Calculations with optB88-vdW in SIESTA 5.4.2 were used to determine at which biaxial strain in the (001) plane the volume per atom of Li2WO4 (spinel) came to 10.76 Å³, within 0.03 Å³. Runs could be performed only at -2.4, -1.2, 0, +1.2 and +2.4 %.

A first run was made at +1.2 % and gave 11.17 Å³.

The value so far was too high. Since stretching a crystal usually gives it more volume, the next run used −1.2 %, which gave 10.90 Å³.

Drawing a straight line through the last two results placed the target near −2.4 %. The closest setting available was −2.4 %, and it gave 10.78 Å³.

This was within the tolerance, and the search ended there.